We search for the share of Si replaced by Ge that brings the formation energy of Si2N2O (Cmc2_1) to -0.8575 eV/atom within 0.0600 eV/atom, using PBEsol in the unnamed plane-wave code. We can run calculations only at 0, 25, 50, 75 and 100 %.

Starting at 25 %, the result is -1.4526 eV/atom.

The value falls short of the target. A single run gives no direction, so we try 50 % next and get -1.1738 eV/atom.

The linear estimate from the last two runs puts the target near 78 %. We run the closest setting, 75 %, and get -0.8968 eV/atom.

This lies within the tolerance around the target of -0.8575 eV/atom, so the search stops after three runs.